For Co3IrSi4 (R3), the task is to locate the share of Si replaced by Ge that gives a lattice parameter c of 7.8150 Å, with a tolerance of 0.0070 Å. The runs are done with r2SCAN in VASP 6.6.1. Runs exist for 0, 6.25, 12.5 and 25 % and for no other settings, so the question has to be answered on this grid.

We start at 0 % and obtain 7.7997 Å. Since the first run, made at the end of the range, gave a value that was too low, every setting that could raise it lies on the same side. We take 12.5 % next and find 7.8622 Å. The target thus lies between the results at 0 % and 12.5 %, so the next run is at 6.25 %, between the two. It gives 7.8324 Å. Since 0 % and 6.25 % are adjacent settings and the target of 7.8150 Å lies between their results, the search cannot be refined any further. Neither result is within the tolerance. We report 0 % as the closer one, with 7.7997 Å. Drawing a straight line between the two results, the target would be reached at about 2.9 %.